The question is which biaxial strain in the (001) plane brings the maximum atomic spin moment of MnRu3O8 (C2/m) to 2.604 μB within 0.006 μB. It is answered by runs with PBE in VASP 6.6.1. Runs are possible only at -1.5, 0, +1.5 and +3 %.

The search starts at 0 %. The result is 2.563 μB. This is below the target. To learn which way to go, a second run is made at -1.5 %. It gives 2.522 μB.

Joined by a straight line, the last two runs reach the target at about +1.5 %. So the next run is at +1.5 %, the nearest setting available. It gives 2.602 μB. This lies within the tolerance. The search ends after three runs.